We run LAMMPS with rigid-ion Morse at several values of the pressure until the lattice parameter a of Sr2TiSnO6 (P4/mmm) lies within 0.004 Å of 5.613 Å. The setup permits runs at 0, 2, 4 and 8 GPa. No intermediate or further settings enter the calculation.

The first run, at 4 GPa, gives 5.591 Å. The current value is too low. Since pressure usually shortens the lattice parameters, the search moves to 0 GPa, which gives 5.634 Å.

From a linear estimate through the last two points, the target lies at about 2.0 GPa. At the nearest setting, 2 GPa, we find 5.612 Å. This is close enough to the target of 5.613 Å, and the protocol ends after three runs.